### Finding the biaxial strain in the (0001) plane at which Te (P3_121) reached the volume per atom we wanted

We used Quantum ESPRESSO 7.5 with PBE+D3(BJ) to work out which biaxial strain in the (0001) plane gave Te (P3_121) a volume per atom of 31.13 Å³, allowing 0.08 Å³ either way. Only the settings -2, -1, 0, +1 and +2 % are admissible for the calculations.

We started at 0 % and got 31.92 Å³.

At this point the value was too high. We knew that stretching a crystal usually gives it more volume, so we moved to -2 %, which gave 31.14 Å³.

This result was close enough to the target of 31.13 Å³, and the search ended after two runs.